## Search among films with (110) faces for a target ionisation energy

The question addressed was which of 9 films with (110) faces would have an ionisation energy of 6.7 eV with a tolerance of 0.1 eV. Calculations with PBE in GPAW 26.7.0 were performed on one candidate at a time. The crystal structures had been relaxed beforehand with LDA. Earlier calculations had already provided the band gap for each candidate, as shown below.

<table>
<tr><th>candidate</th><th>crystal structure</th><th>film</th><th>band gap (eV)</th></tr>
<tr><td>In3SbP2(110)</td><td>–</td><td>12 Å, Sb at the surface</td><td>0.4</td></tr>
<tr><td>CsRb2Cl3(110)</td><td>–</td><td>8 Å, Rb at the surface</td><td>4.3</td></tr>
<tr><td>Sn(110)</td><td>diamond</td><td>11.8 Å, H-capped</td><td>0.5</td></tr>
<tr><td>MgO(110)</td><td>zinc blende</td><td>8.0 Å</td><td>2.9</td></tr>
<tr><td>GaPO4(110)</td><td>C222_1</td><td>4.8 Å</td><td>4.6</td></tr>
<tr><td>SiO2(110)</td><td>C222_1</td><td>12.9 Å</td><td>2.3</td></tr>
<tr><td>CsAg2Cl3(110)</td><td>–</td><td>8 Å, Ag at the surface</td><td>0.7</td></tr>
<tr><td>InP(110)</td><td>–</td><td>12 Å, P at the surface</td><td>1.2</td></tr>
<tr><td>ZrSnS4(110)</td><td>Imma</td><td>5.1 Å</td><td>1.0</td></tr>
</table>

Among films with (110) faces, a larger band gap had been found mostly to go with a higher ionisation energy in earlier results. The search made use of this trend.

For ZrSnS4(110), the first candidate, the calculated ionisation energy was 6.0 eV. The value lay below the target, so the search moved to a larger band gap. For SiO2(110), with 2.3 eV, the calculation gave 6.8 eV. This result identified the crystal that had been sought, after two runs.